At which biaxial strain in the (10-10) plane does the mean nearest-neighbour distance of Ti4W5 (P-3m1) come to 2.6112 Å, within 0.0010 Å? We find out with HSE06 in the unnamed plane-wave code. Only a fixed set of settings is available: -2, -1, 0, +1 and +2 %.

We begin with 0 %. This gives 2.5918 Å. Our current result is too low. Because stretching a crystal usually moves its atoms apart, we choose +2 % next. That run gives 2.6147 Å. The target lies between the results at 0 % and +2 %. So we try +1 %, between the two. It gives 2.6091 Å. The search ends without a match. Results for +1 % and +2 % bracket the target of 2.6112 Å, but both miss the tolerance. We report +1 % as the closest, at 2.6091 Å. Linear interpolation puts the target near +1.4 %.